To settle which biaxial strain in the (001) plane yields a strain normal to the plane of -0.071 % for TaV2SbO10 (P4), within 0.030 %, a series of PET-OMat-S+D3(BJ) calculations was run in UPET. Runs are available at -1.6, -0.8, +0.8 and +1.6 % and at no other settings.

The first run, at +1.6 %, gives -0.232 %. So far the result is too low. Physics offers a guide here: a crystal that is stretched in a plane usually gets thinner across it. Following that hint, the next run uses -0.8 % and yields 0.127 %. On a linear estimate, the target lies at about +0.52 %. The nearest setting that can be used is +0.8 %, and it gives -0.089 %. With that, the target of -0.071 % is met within the tolerance, and three runs turned out to be enough.